The aim is to find the biaxial strain in the (100) plane at which the mean nearest-neighbour distance of Si2GeSnC2 (Cm) reaches 2.0415 Å, within 0.0010 Å. This is determined by calculations with PBE in GPAW. Runs can be performed at -1.5, -0.75, 0, +0.75 and +1.5 %, and at no other setting.

A first calculation at 0 % gives 2.0357 Å. It is known that stretching a crystal usually moves its atoms apart. As the value was too low, the search moved to +0.75 %, and the result was 2.0410 Å. The result agrees with the target of 2.0415 Å within the tolerance, so no further runs were made.